The biaxial strain in the (001) plane at which ZnCd2S3 (C2) attains a given band gap

Calculations with PBEsol in VASP serve to find the biaxial strain in the (001) plane at which the band gap of ZnCd2S3 (C2) equals 1.12 eV within 0.01 eV. Runs could be performed at -1, 0, +1 and +2 % and at no other settings.

The first run, at +1 %, gives 1.19 eV.

The value exceeds the target, and the way to go is not yet known. A run at −1 % gives 1.27 eV.

By a linear estimate from the last two runs, the target lies at about +2.7 %. The nearest setting, +2 %, yields 1.12 eV.

This is close enough to the target, and three runs suffice.